For Ba2HgB2O6 (R-3m), the pressure is varied until the volume per atom comes within 0.1 Å³ of 12.8 Å³. All runs use SevenNet-l3i5+D3(BJ) in SevenNet 0.13.0. No setting other than 0, 4, 8 and 12 GPa is open for a run.

The first run, at 0 GPa, gives 14.4 Å³. The value so far is too high. It is known that pressure lowers the volume per atom. The next setting is therefore 8 GPa. It gives 13.2 Å³. By a straight line through the last two results, the target lies at about 10.7 GPa. 12 GPa is the nearest setting that can be used. It gives 12.8 Å³. 12 GPa gives 12.8 Å³, which matches 12.8 Å³ within the tolerance. The search used three runs.